This experiment searches 12 films that contain aluminium for a surface energy of 1.491 J/m², allowing 0.050 J/m² either way. Each candidate is calculated separately with HSE06, using the unnamed plane-wave code.

The following values of mean nearest-neighbour distance come from earlier calculations on the candidates.

| candidate | crystal structure | film | mean nearest-neighbour distance (Å) |
|---|---|---|---|
| SrAlGaSe4(101) | P4/nbm | 12.0 Å | 2.47 |
| Sr3Al2O6(101) | I4/mmm | 7.4 Å | 2.01 |
| AlAgO2(10-10) | P6_3/mmc | 10.0 Å | 1.93 |
| Mg2AlAgS4(100) | I-42m | 8.5 Å | 2.29 |
| Al2Ga3SbP4(11-20) | R3m | 5.9 Å | 2.37 |
| AlWO4(110) | C2/m | 9.7 Å | 1.85 |
| AlCuO2(10-10) | P6_3/mmc | 7.4 Å | 1.85 |
| SrAlGaS4(100) | P4/nbm | 11.0 Å | 2.38 |
| GaAlAs2(110) | I-42d | 18.0 Å | 2.45 |
| ZnAlNO(100) | Pca2_1 | 13.7 Å | 1.84 |
| AlAgHg2S4(100) | I-42m | 5.8 Å | 2.30 |
| AlSiP3(001) | Pnma | 6.1 Å | 2.26 |

Among films that contain aluminium, a larger mean nearest-neighbour distance has mostly gone together with a lower surface energy in earlier results. The search uses this as a guide. Candidate 1 is ZnAlNO(100), giving 1.630 J/m². The value is too high, so the search turns to a larger mean nearest-neighbour distance: AlAgO2(10-10), at 1.93 Å, gives 0.825 J/m². The value is too low, so the search turns to a smaller mean nearest-neighbour distance: AlWO4(110), at 1.85 Å, gives 1.492 J/m². That is within the tolerance, so this is the crystal the search was meant to find.